The aim was to find the strain along [001] under uniaxial stress for which the volume per atom of BaYMn2O5 (P4/mmm) equals 12.017 Å³ within 0.030 Å³. All runs used PBEsol in VASP. Calculations are available only at the following settings: -2.4, -1.2, 0, +1.2 and +2.4 %.

The first setting, 0 %, gives a value of 12.327 Å³. Because stretching a crystal usually gives it more volume, a value that is too high indicates on which side the target lies. The next run was therefore made at -1.2 % and yielded 12.137 Å³.

A linear estimate from the last two results places the target near -2.0 %. At the closest available setting, -2.4 %, we obtain 12.020 Å³. With the target of 12.017 Å³ reproduced within the tolerance, the search is complete.